# Adjusting the pressure until H6C14SN2OF2 (P-1) has the wanted lattice parameter a

You want to know what pressure brings the lattice parameter a of H6C14SN2OF2 (P-1) to 6.46 Å, give or take 0.02 Å. I find out with rVV10 in VASP 6.6.1. I can run the calculations at 1, 2, 3 and 4 GPa and at no other settings.

At 2 GPa, the first run comes out at 6.55 Å.

So far the value comes out too high. I choose 3 GPa next because pressure usually shortens the lattice parameters, and it gives 6.45 Å. It falls within the tolerance, which ends the search after two runs.